The task is to find the pressure at which TiPt (CsCl type) has a lattice parameter a of 3.1484 Å, allowing a deviation of 0.0020 Å. To do so, we perform calculations with PW91+SOC in VASP. The available settings are limited to 0, 3, 6 and 9 GPa, and the answer must be sought among these.

To begin with, we try 0 GPa, and the result is 3.1812 Å.

The current value is too high. From physics we expect the following: pressure usually shortens the lattice parameters. Following this, we continue with 6 GPa and obtain 3.1489 Å. With this result the target is met within the tolerance. In total the search required two runs.